# Finding the share of Ca replaced by Sr that gives Ca3SbN (Pm-3m) the wanted density

For Ca3SbN (Pm-3m), we want the share of Ca replaced by Sr at which its density equals 4.563 g/cm³ within 0.050 g/cm³. Runs with PET-OMAD-S in UPET 0.3.1 settle this. The settings available for the runs were 0, 33.3, 66.7 and 100 %, and no others.

The search begins at 100 %, with a result of 4.901 g/cm³. Our first run used the outermost setting there is, and the value it gave is too high. That leaves just one side to explore, so we move on to 66.7 %, which yields 4.592 g/cm³. Since the result now agrees with the target within the tolerance, no further runs are needed.